## Search among crystals of space group R3 that contain oxygen for a target band gap

We search 11 crystals of space group R3 that contain oxygen for a band gap of 3.131 eV within 0.100 eV. The band gap of each candidate is calculated separately with PBE in GPAW. All crystal structures had previously been relaxed using LDA. For all candidates, the mean atomic mass is known in advance, as listed below.

| candidate | mean atomic mass (u) |
|---|---|
| LaScAlBiO6 | 51.6 |
| CoGeBi2O6 | 64.6 |
| ScIn3O6 | 48.5 |
| Li7TaO6 | 23.3 |
| NaLiNb2O6 | 31.2 |
| Mg2HfGeO6 | 39.6 |
| Cd2GeSnO6 | 51.2 |
| ScAlBi2O6 | 58.6 |
| Al3InO6 | 29.2 |
| Sc2TiZnO6 | 29.9 |
| NaLiTaNbO6 | 40.0 |

Earlier results for crystals of space group R3 that contain oxygen show that those with a higher mean atomic mass mostly have a smaller band gap. This guides the choice among the candidates.

The search starts with LaScAlBiO6, which gives 3.009 eV. Too low a result calls for a lower mean atomic mass. The candidate Cd2GeSnO6, at 51.2 u, gives 1.505 eV. Cd2GeSnO6 does not follow the rule of thumb, as its result moved away from the target. Other factors besides the mean atomic mass play a role. Since the value is too low, Sc2TiZnO6 is taken next for its lower mean atomic mass of 29.9 u. The result is 3.282 eV. A straight line through the last two results puts the target at a mean atomic mass of about 31.7 u. Of the remaining candidates, NaLiNb2O6 comes nearest, with 31.2 u. It gives 3.171 eV. The result agrees with the target of 3.131 eV within the tolerance. This crystal is the one looked for.